## Selecting from crystals that contain gallium by band gap

This search asks which of 9 crystals that contain gallium reaches a band gap of 4.8 eV, within 0.2 eV. The band gap is computed for a single candidate at each step, with PBE0 in VASP 6.6.1. We took structures that had already been relaxed with PBE+D3(BJ).

The table below gives the known mean atomic mass of each candidate.

| candidate | mean atomic mass (u) |
|---|---|
| Ga8Te2Se3S3 (P3m1) | 72 |
| NaGaBr4 (Cmcm) | 69 |
| Ga3InS4 (P3m1) | 57 |
| GaTlTeSe (P3m1) | 120 |
| Ga2TeSe (P-6m2) | 87 |
| Ga4Tl4Se5S3 (P3m1) | 99 |
| GaH4NF4 (I4/mcm) | 16 |
| Ga3InTe4 (P3m1) | 104 |
| Ga2TeS (P-6m2) | 75 |

Earlier results for crystals that contain gallium show that those with a higher mean atomic mass mostly have a smaller band gap. We use this to guide the choice.

Our first calculation is for NaGaBr4, and it gives a band gap of 5.2 eV.

Since the result is above the target, we pick a crystal with a higher mean atomic mass, namely Ga2TeS (75 u). It gives 1.3 eV.

We need to go up, so we try a lower mean atomic mass: Ga8Te2Se3S3 at 72 u, which gives 1.7 eV.

After three runs, the search ends without a match. Judging by the results so far and the rule that guided the search, the crystal we want should have a mean atomic mass between 69 u and 72 u, but none of the untried candidates falls in that range. The closest result came from NaGaBr4, at 5.2 eV.